### Search among films that contain tellurium for a given electron affinity

Using SCAN in VASP, candidates from 10 films that contain tellurium are calculated one after another to find an electron affinity of 3.480 eV, within 0.030 eV. The crystal structures had been relaxed with PBEsol before these calculations.

For each candidate, the band gap is already known from earlier calculations:

| candidate | crystal structure | film | band gap (eV) |
|---|---|---|---|
| Sc2GeTe4(100) | I-4m2 | 8.7 Å | 0.6 |
| Sn2Pb3Te3Se2(010) | Imm2 | 12.5 Å | 0.6 |
| GaCuTe2(110) | – | 8 Å, Te at the surface | 0.9 |
| GeSn2Te2Se(11-20) | P3m1 | 8.5 Å | 0.6 |
| Zn5Te2S3(110) | – | 10 Å, Te at the surface | 1.5 |
| SnPbTeS(11-20) | R3m | 8.6 Å | 1.0 |
| HgTe(110) | – | 12 Å, Te at the surface | 0.4 |
| SnPbTeSe(11-20) | R3m | 4.4 Å | 1.2 |
| Bi3SbTe3Se3(010) | Cm | 8.5 Å | 0.9 |
| CdTe(11-20) | wurtzite | 11.5 Å | 1.8 |

Guiding the choice is a trend seen in earlier results for films that contain tellurium, where a larger band gap mostly goes with a smaller electron affinity. The search opens with HgTe(110), which gives 4.523 eV. Since the result is above the target, the next candidate has a larger band gap. The choice is Zn5Te2S3(110) (1.5 eV), which gives 3.201 eV. The last two results, joined by a straight line, point to a band gap near 1.3 eV. Next is SnPbTeSe(11-20), whose band gap of 1.2 eV is closest, and it gives 3.529 eV. Based on the results so far and the selection rule, the crystal sought should have a band gap between 1.2 eV and 1.5 eV. None of the candidates not yet tried lies there, so the search closes after three runs without a match. The closest computed value belonged to SnPbTeSe(11-20): 3.529 eV.